## Searching crystals of space group P-4m2 for a wanted band gap

Goal: a band gap of 3.108 eV, within 0.200 eV. Candidates: 9 crystals of space group P-4m2. Method: r2SCAN in the unnamed code, one candidate per run.

Earlier calculations give the mean nearest-neighbour distance of each candidate:

| candidate | mean nearest-neighbour distance (Å) |
|---|---|
| MgZnO2 | 1.97 |
| ZnSnS2 | 2.47 |
| ZrSiO4 | 1.86 |
| In2AsN | 2.36 |
| NbAl2W5 | 2.57 |
| ZrTiS4 | 2.48 |
| Zr3HfO8 | 2.07 |
| HfSi3O8 | 1.64 |
| MnCdTe2 | 2.77 |

Earlier results for crystals of space group P-4m2 show that a larger mean nearest-neighbour distance mostly goes with a smaller band gap. This guides the choice.

We calculate In2AsN first. It gives 0.000 eV.

This is too low. So the next crystal should have a smaller mean nearest-neighbour distance. We take ZrSiO4, with mean nearest-neighbour distance 1.86 Å. It gives 3.005 eV.

The result is within the tolerance of the target. We have found the crystal.